**Screening crystals of three elements for a chosen volume per atom**

This part of the report searches 11 crystals of three elements for one with a volume per atom of 17.8 Å³, within 0.9 Å³, and the volume per atom of each candidate is calculated in turn with PET-MAD-S 1.6 in UPET. Since the mean atomic mass is already available for every candidate, it is given in the following table.

| candidate | structure | mean atomic mass (u) |
|---|---|---|
| KZnBi | P4/nmm | 104.5 |
| Cs2BrCl | P4mm | 95.3 |
| Ca4Cl5F3 | P-43m | 32.9 |
| InSb2P3 | P-6m2 | 75.2 |
| Li5AgCl6 | P-3m1 | 29.6 |
| Na6ICl5 | Cmmm | 36.8 |
| HfNbN2 | Pmma | 74.9 |
| Si6GeC | Cm | 31.6 |
| Na3YBr6 | Fm-3m | 63.7 |
| AuB3P3 | Pm | 46.0 |
| LiGe2N3 | Cmc2_1 | 32.4 |

The choice of candidates was guided by earlier results for crystals of three elements, which show that those with a higher mean atomic mass mostly have a larger volume per atom as well. The search begins with Ca4Cl5F3, for which the calculation gives 21.1 Å³. As this is too high, a crystal with a lower mean atomic mass was needed, so Li5AgCl6 (mean atomic mass of 29.6 u) came next and gave 17.6 Å³. This meets the target of 17.8 Å³ within the tolerance, so the search ends with this crystal after two runs.